Which of the crystals of space group Pmmm that contain oxygen reaches a given net spin moment per atom

The question here is which of 10 crystals of space group Pmmm that contain oxygen reaches a net spin moment per atom of 1.08 μB, within 0.04 μB. Candidates are calculated one after the other with PBE+U, using VASP. The table below lists the volume per atom of each candidate, taken from earlier calculations.

```
candidate	volume per atom (Å³)
KBa3V4O12	12.44
Sr2GdMn3O7	14.02
Ba2LaNi3O7	14.24
Sr2LaMn3O7	14.50
Ca2LaMn3O7	13.86
Ba2SrMn3O7	14.94
Ba2YMn3O7	14.60
Ba2LaMn3O7	15.27
Sr2ScMn3O7	13.35
Ba2ScMn3O7	14.03
```

For crystals of space group Pmmm that contain oxygen, the volume per atom and the net spin moment per atom have mostly risen together in earlier results. Those with a larger volume per atom tend to have a larger net spin moment per atom, and this guides the choice.

The search starts with Ba2ScMn3O7, whose net spin moment per atom turns out to be 1.03 μB. The last result is too low, so a crystal with a larger volume per atom is next: Ba2LaNi3O7, whose volume per atom is 14.24 Å³. It gives 0.39 μB. Against the rule of thumb, the result moved away from the target with Ba2LaNi3O7. The volume per atom does not account for everything, so the search goes on. To bring the result up, the search picks a crystal with a larger volume per atom: Ba2LaMn3O7 (15.27 Å³). It gives 1.07 μB. With this result the search is complete. It took three runs in total.